The aim was to find the isotropic strain at which NaI (rock salt) has a band gap of 3.35 eV, to within 0.03 eV, using PBE calculations in the unnamed plane-wave code. The available runs are restricted to -3.64, 0, +3.13 and +5.36 %, and intermediate settings were not computed.

A first calculation at −3.64 % yields 3.89 eV. With the first run at an extreme setting giving too high a value, there was only one way to go, and +3.13 % was run next, giving 3.36 eV. At +3.13 % we obtain 3.36 eV, close enough to 3.35 eV, and the search is complete after two runs.